The target was a lattice parameter a of 8.2404 Å for HfTi7Si8 (Pm), with a tolerance of 0.0030 Å, and the setting to find was the share of Si replaced by Al. All runs used r2SCAN in the unnamed plane-wave code. Runs were possible at 0, 3.12, 6.25 and 12.5 % and at no other settings.

My first run was at 12.5 %. It gave 8.2943 Å. The result from the first run, made at an end setting, was too high. Because no setting existed past that end, the search could only continue in one direction, and 3.12 % gave 8.2535 Å.

From a linear estimate based on the last two runs, the target lay at about 0.1 %. I used 0 %, the nearest setting available, and got 8.2408 Å. With that run inside the tolerance, the search was complete after three runs.